**Searching crystals that contain hafnium for a given density of states near the Fermi level**

Among 8 crystals that contain hafnium we look for a crystal whose density of states near the Fermi level is 0.26 states/eV per atom to within 0.01 states/eV per atom. Each candidate is calculated separately with LDA, using Quantum ESPRESSO. The crystal structures were relaxed beforehand with r2SCAN+D3(BJ). For all candidates the mean atomic mass is known in advance:

```
candidate  structure  mean atomic mass (u)
HfWTe2Se2      P-6m2                   129
HfTe2           R-3m                   145
Hf3Te2        I4/mmm                   158
HfTeSe          C2/m                   128
HfMoS4         P-6m2                    67
HfZnGa2O6      P-6m2                    48
HfWSe2S2        P3m1                    97
ZrHfSnTe6       P3m1                   128
```

For crystals that contain hafnium, earlier results indicate that a higher mean atomic mass mostly goes with a higher density of states near the Fermi level. The search uses this relation. The calculation for HfTeSe, the first candidate, gives a density of states near the Fermi level of 0.13 states/eV per atom. Since the value falls short of the target, we turn to a crystal with a higher mean atomic mass, Hf3Te2 (158 u). Its result is 0.50 states/eV per atom. A linear estimate places the target near a mean atomic mass of 139 u. The next candidate is HfTe2 (145 u), the closest of those remaining, with a result of 0.26 states/eV per atom. Since this value is within the tolerance of the target, the crystal is the one sought, found after three runs.